Searching among films with (110) faces for a given electron affinity

The goal is an electron affinity of 1.6 eV, to within 0.1 eV, among 11 films with (110) faces. Candidates are calculated one after another with TPSS in VASP. Geometries come from an earlier relaxation with r2SCAN.

The band gap of each candidate is known from earlier calculations:

```
candidate	crystal structure	film	band gap (eV)
Na2PtH6(110)	Fm-3m	10.2 Å	4.03
Cd2TeSe(110)	Pmn2_1	8.0 Å	1.17
NaI(110)	rock salt	11.3 Å	3.52
H4BrN(110)	P-43m	11.2 Å	4.05
ZnO(110)	zinc blende	8.0 Å	1.32
LiInO2(110)	I4_1/amd	4.6 Å	1.22
ZnSe(110)	zinc blende	6.0 Å	2.18
AlP(110)	zinc blende	17.4 Å	1.27
SnO2(110)	rutile	10.1 Å	0.99
InSb(110)	zinc blende	7.0 Å	0.27
ZnF2(110)	rutile	10.2 Å	3.35
```

The band gap serves as a guide here, since earlier results for films with (110) faces show that a larger band gap mostly comes with a smaller electron affinity.

Cd2TeSe(110) comes first and gives 4.3 eV.

The value exceeds the target, so the next candidate has a larger band gap. Na2PtH6(110), at 4.03 eV, gives 2.4 eV.

Too high, so next comes a crystal with a larger band gap: H4BrN(110), at 4.05 eV. It gives 1.6 eV.

This crystal is the one sought, and the search ends here.